Among 12 crystals that contain magnesium, we search for one with a band gap of 0.66 eV within 0.10 eV. Candidates are computed one by one using LDA in SIESTA 5.4.2.

Previously calculated values of the mean nearest-neighbour distance for all candidates are collected in the table that follows.

\begin{tabular}{lr}
\hline
candidate & mean nearest-neighbour distance (Å) \\
\hline
Mg3H3N (Pm-3m) & 2.09 \\
MgTe (NiAs type) & 2.95 \\
MgCd4Te2S3 (I4mm) & 2.63 \\
YMg (CsCl type) & 3.21 \\
RbMgHBr2 (Pmmm) & 2.53 \\
Mg2Sn2SeS3 (Cm) & 2.70 \\
Ca4Mg7Zn (Amm2) & 3.08 \\
MgSnCS (R3m) & 2.21 \\
Mg2Zn4Ga3InO12 (Pm) & 1.94 \\
MgZnMo2O8 (P2) & 1.85 \\
MgIn2O4 (spinel) & 2.07 \\
Mg2SeS (Ima2) & 2.47 \\
\hline
\end{tabular}

Within crystals that contain magnesium, previous results link a larger mean nearest-neighbour distance mostly to a smaller band gap. The next candidate is chosen with this in mind.

Starting with Ca4Mg7Zn yields 0.00 eV. Next is MgTe, whose mean nearest-neighbour distance of 2.95 Å is smaller. Its result is 0.72 eV. This identifies the crystal sought, which concludes the search.